**Finding the share of Ge replaced by Si at which VMoGe4 (Cmme) reaches the wanted lattice parameter a**

The question was what share of Ge replaced by Si brings the lattice parameter a of VMoGe4 (Cmme) to 4.54 Å, give or take 0.01 Å. I searched for the answer with PBEsol in the unnamed code. The settings available to me are 0, 25, 50, 87.5 and 100 %, and nothing in between.

At 100 %, the first result was 4.46 Å. The value from my first run was too low, and that run had used the last setting available in that direction. That left one side only, so I tried 87.5 % and got 4.48 Å.

Following a straight line through the last two results, I expected the target near 50 %. So I tried 50 %, the nearest setting, and got 4.54 Å. Close enough to the target, so I stopped here.